This search looks for the biaxial strain in the (100) plane at which the band gap of BC2N (Pmm2) comes to 2.88 eV, to within 0.01 eV. HSE06@PBE calculations, run in GPAW 26.7.0. These calculations start from structures relaxed with PBE. The available settings are -2.25, -1.5, -0.75 and 0 %, and no others can be run.

First run at 0 % gives 2.81 eV. Starting at an end of the range gave a value that was too low. That leaves settings on one side only. The next run uses -1.5 % and gives 2.89 eV. That meets the target of 2.88 eV within tolerance. Search closed after two runs.